### Finding the pressure that gives Ca (fcc) a chosen lattice parameter a

This section describes how I searched for the pressure at which the lattice parameter a of Ca (fcc) equals 5.0361 Å within 0.0200 Å, with calculations at the PET-OMAD-S level in UPET 0.3.1. Only 0, 1.5, 3 and 6 GPa can be used as settings.

I started at 0 GPa, which gives 5.4512 Å. The value so far is too high. Since pressure usually shortens the lattice parameters, I moved to 3 GPa, which gave 5.2036 Å. A linear estimate from the last two points gives about 5.0 GPa, so I chose the nearest available setting, 6 GPa. This yields 5.0317 Å. This falls within the tolerance, which ends the search after three runs.

The following table gives the complete sequence of runs described above.

```json
[
  {"pressure (GPa)": 0, "a (Å)": 5.4512},
  {"pressure (GPa)": 3, "a (Å)": 5.2036},
  {"pressure (GPa)": 6, "a (Å)": 5.0317}
]
```